Task: among 12 crystals that contain aluminium, find one with a Young's modulus of 292 GPa, within 8 GPa. The Young's modulus is calculated one candidate at a time with PBEsol in GPAW. The formation energy of every candidate is known from earlier calculations and listed below.

```
candidate      structure  formation energy (eV/atom)
AlFe           CsCl type                       −0.34
AlGa2Sb2As          P3m1                       −0.17
Al2NiCu            P-6m2                       −0.31
AlGaAu      half-Heusler                       −0.36
Al2SbAs             P3m1                       −0.24
AlRu           CsCl type                       −0.62
TiAl5Co           P4/mmm                       −0.43
Al3GaSbAs3          Pmm2                       −0.30
YAl3          Cu3Au type                       −0.45
Al3Co         Cu3Au type                       −0.21
MnAl2           fluorite                        0.15
AlGa2SbAs2          Imm2                       −0.24
```

Earlier results for crystals that contain aluminium show that a higher formation energy mostly goes with a lower Young's modulus. This guides the choice. A first run on TiAl5Co returns a Young's modulus of 196 GPa. To bring the value up, the next candidate has a lower formation energy: AlRu (−0.62 eV/atom). It returns 293 GPa. That matches 292 GPa within the tolerance, so this is the crystal.